The goal is a crystal with a band gap of 3.53 eV, within 0.20 eV. The candidates are 10 crystals that contain tin. We compute them one after another with r2SCAN+D3(BJ) in the unnamed code. We used structures relaxed previously with r2SCAN.

The following table gives the known mean atomic mass for all candidates.

| candidate | structure | mean atomic mass (u) |
|---|---|---|
| AlCu3Ag3Sn | Pm | 82.49 |
| CaCuAuSn2 | P1 | 107.60 |
| Ge3SnO8 | Immm | 38.72 |
| GeSnO4 | I4_1md | 42.56 |
| Cs2Sn2Br5Cl | Pmc2_1 | 93.82 |
| Mg2GeSnO6 | R3 | 33.59 |
| WSnO4 | I4_1md | 61.09 |
| Ge11Sn3 | Cm | 82.50 |
| CsSnBr3 | Pnma | 98.27 |
| Si2GeSnO8 | P1 | 31.29 |

The choice of candidates follows a trend in earlier results for crystals that contain tin. There, a higher mean atomic mass mostly comes with a smaller band gap. The first candidate is Mg2GeSnO6. Its band gap comes out as 4.02 eV. The result is too high. We therefore pick a crystal with a higher mean atomic mass: GeSnO4, at 42.56 u. It gives 1.92 eV. By a linear estimate, the target corresponds to a mean atomic mass of about 35.68 u. Ge3SnO8 (Immm), at 38.72 u, is the nearest remaining choice. It yields 2.09 eV. A total of three runs did not yield the wanted crystal. The search rule, together with these results, points to a mean atomic mass between 33.59 u and 38.72 u. None of the untried candidates has a mean atomic mass within these bounds. The result closest to the target was that of Mg2GeSnO6, at 4.02 eV.